# Screening crystals of space group P6_3/mmc by band gap

We look for a crystal with a band gap of 3.69 eV, give or take 0.10 eV, among 10 crystals of space group P6_3/mmc. Each candidate is calculated in turn with optB88-vdW in SIESTA.

We start from results that are already available. Earlier calculations give the following values of mean nearest-neighbour distance for the candidates.

| candidate | mean nearest-neighbour distance (Å) |
|---|---|
| SbF5 | 1.91 |
| WS2 | 2.44 |
| AsF5 | 1.74 |
| HfCd2 | 2.91 |
| InNi2 | 2.54 |
| NaNbO2 | 2.21 |
| Ag3Sn | 2.98 |
| BiF5 | 2.02 |
| Na3Bi | 3.18 |
| YAgO2 | 2.13 |

In crystals of space group P6_3/mmc, as earlier results show, the band gap mostly decreases as the mean nearest-neighbour distance becomes larger. This served as our guide in the search.

For Ag3Sn, the first candidate, the calculated band gap is 0.00 eV. Since the value is too low, the next choice is AsF5, with a smaller mean nearest-neighbour distance of 1.74 Å. Its result is 3.90 eV. A linear estimate from the last two results gives a mean nearest-neighbour distance of about 1.81 Å. The closest remaining candidate is SbF5, at 1.91 Å. It gives 3.35 eV. It is worth recording how this search ended. The runs completed so far, read alongside the search rule, indicate that the crystal we are looking for should have a mean nearest-neighbour distance between 1.74 Å and 1.91 Å. None of the remaining candidates lies in that window, so the search closes without a result. Of the crystals computed, AsF5 came closest, with 3.90 eV.